**Finding the biaxial strain in the (100) plane at which In3Sb (Pmm2) reaches a target mean nearest-neighbour distance**

To locate the biaxial strain in the (100) plane at which In3Sb (Pmm2) attains a mean nearest-neighbour distance of 3.1775 Å within 0.0040 Å, we performed LDA calculations in GPAW at several settings. Only the settings -3.6, -2.4, -1.2 and 0 % are admissible in the runs, which means that the search proceeds over these values alone.

At 0 %, the starting point of the search, the result is 3.1003 Å.

With the first run placed at the outermost setting and its result below the target, every remaining candidate lies on one side. The next step is −1.2 %, and it gives 3.1261 Å.

Fitting a straight line to the last two results suggests a setting of about −3.6 %. The run at −3.6 %, which is closest to this estimate, gives 3.1764 Å.

The target of 3.1775 Å is thus met within the tolerance, which concludes the search.